### Si4Sn (I-4m2): setting the mean nearest-neighbour distance by biaxial strain in the (001) plane

This entry tracks a search over biaxial strain in the (001) plane for Si4Sn (I-4m2). The target is a mean nearest-neighbour distance of 2.4024 Å within 0.0020 Å, and each run uses PET-MAD-S 1.6 in UPET. Of all possible settings, only -2, -1, 0, +1 and +2 % can be used in a run.

Run 1, at +1 %, comes out at 2.4304 Å.

Current result is too high, and stretching a crystal usually moves its atoms apart. That points to -1 %, which comes out at 2.4110 Å.

The target should fall at about -1.9 %, going by a straight line through the last two runs. -2 % is the nearest available choice and gives 2.4016 Å.

This meets the tolerance. Search finished.